**Films with (001) faces screened for a given ionisation energy**

We searched 10 films with (001) faces for one with an ionisation energy of 4.809 eV, within 0.090 eV, calculating the ionisation energy of each candidate in turn with PBE in VASP.

The table below gives the mean nearest-neighbour distance for each candidate, taken from calculations made earlier.

```json
[
  {"candidate": "Al4SiO8(001)", "crystal structure": "C2/m", "film": "22.3 Å", "mean nearest-neighbour distance (Å)": 1.779},
  {"candidate": "PtSb2(001)", "crystal structure": "Pa-3", "film": "13.1 Å", "mean nearest-neighbour distance (Å)": 2.661},
  {"candidate": "SiO2(001)", "crystal structure": "rutile", "film": "6.7 Å", "mean nearest-neighbour distance (Å)": 1.718},
  {"candidate": "Y2ZrCdO6(001)", "crystal structure": "P2_1/c", "film": "5.8 Å", "mean nearest-neighbour distance (Å)": 2.070},
  {"candidate": "LaLuO3(001)", "crystal structure": "Pnma", "film": "11.6 Å", "mean nearest-neighbour distance (Å)": 2.212},
  {"candidate": "ZrTiO4(001)", "crystal structure": "P2/c", "film": "10.3 Å", "mean nearest-neighbour distance (Å)": 1.940},
  {"candidate": "LaInO3(001)", "crystal structure": "Pnma", "film": "5.8 Å", "mean nearest-neighbour distance (Å)": 2.145},
  {"candidate": "Na2InCuP2(001)", "crystal structure": "P-4m2", "film": "14.2 Å", "mean nearest-neighbour distance (Å)": 2.737},
  {"candidate": "RuTe2(001)", "crystal structure": "Pa-3", "film": "9.7 Å", "mean nearest-neighbour distance (Å)": 2.592},
  {"candidate": "NaLuO2(001)", "crystal structure": "I4_1/amd", "film": "10.1 Å", "mean nearest-neighbour distance (Å)": 2.206}
]
```

The choice of the next candidate followed earlier results for films with (001) faces, in which a larger mean nearest-neighbour distance was mostly accompanied by a lower ionisation energy. The search began with NaLuO2(001). Its ionisation energy was calculated as 4.340 eV. The result was below the target, and we moved to a smaller mean nearest-neighbour distance with Y2ZrCdO6(001) (2.070 Å), which gave 5.926 eV. The last two results, joined by a straight line, suggested a mean nearest-neighbour distance of about 2.166 Å. The next run was therefore for LaInO3(001), at 2.145 Å, and gave 4.896 eV. This was the crystal in question, found after three runs.